Calculations with r2SCAN in VASP 6.6.1 are used, one candidate at a time, to find which of 9 crystals that contain magnesium reaches a minimum direct gap of 1.27 eV, allowing 0.20 eV. The crystal structures used here had been relaxed beforehand with PBEsol. The candidates are listed below together with their known mean atomic mass.

| candidate | mean atomic mass (u) |
|---|---|
| CaMgC2O6 (R-3) | 18.44 |
| MgIn2O4 (spinel) | 45.42 |
| MgSnB2O6 (R-3) | 26.06 |
| MgZnF4 (Cmmm) | 27.61 |
| CaMg2BiP (P3m1) | 65.73 |
| Mg6SiGe2 (Immm) | 35.46 |
| MgI2 (P6_3/mmc) | 92.70 |
| MgHfTiO5 (C2/m) | 41.33 |
| Mg3AlGaO6 (R3m) | 24.15 |

Within crystals that contain magnesium, previous results suggest that a higher mean atomic mass usually comes with a smaller minimum direct gap, so the mean atomic mass serves as a guide. The crystal MgSnB2O6 comes first, and its minimum direct gap turns out to be 4.64 eV. That is too high, so a crystal with a higher mean atomic mass is chosen next: CaMg2BiP, whose mean atomic mass is 65.73 u. It gives 1.16 eV. With this the result falls inside the tolerance, which identifies the crystal that was looked for.